For YScTa2O8 (P2), the question is at which biaxial strain in the (001) plane the density reaches 6.84 g/cm³, within 0.01 g/cm³. Calculations with SevenNet-0 in SevenNet 0.13.0 answer it one run at a time. Only the following settings can be computed: 0, +0.5, +1 and +1.5 %.

We begin at +0.5 %, which gives 6.80 g/cm³.

It is known that stretching a crystal usually lowers its density. Because the result obtained so far is too low, the next run uses 0 %, and it yields 6.84 g/cm³. This is close enough to the target of 6.84 g/cm³, so the search stops after two runs.